## Finding the right effective hole mass among crystals of space group C222

Calculations with r2SCAN in GPAW 26.7.0, made one candidate at a time, are used to find which of 11 crystals of space group C222 reaches an effective hole mass of 0.694 mₑ, within 0.070 mₑ. The table that follows sets out the band gap for each candidate, taken from earlier calculations.

| candidate | band gap (eV) |
|---|---|
| Al4Cu2AsPSe4 | 1.22 |
| Al6SbAs4P | 1.55 |
| AlGa5Sb6 | 0.65 |
| ZnBe2F6 | 6.65 |
| AlGa5As6 | 1.25 |
| Al2B4PN5 | 2.54 |
| ZnBe2H6 | 5.68 |
| In6AsP5 | 0.86 |
| Si2SnO6 | 4.03 |
| Al2B4P5N | 0.64 |
| Al4GaInAs6 | 1.74 |

Previous results for crystals of space group C222 suggest a useful rule: where the band gap is larger, the effective hole mass is mostly larger too. The search makes use of this.

1. For Al2B4P5N, the first crystal calculated, the effective hole mass is 0.404 mₑ.
2. Too low, so we turn to a larger band gap, choosing Al4Cu2AsPSe4 (1.22 eV), which gives 0.502 mₑ.
3. A straight line through the last two results puts the target at a band gap of about 2.36 eV. The nearest of the remaining candidates is Al2B4PN5, at 2.54 eV, and it gives 0.674 mₑ.

That settles it: this is the crystal that meets the target of 0.694 mₑ.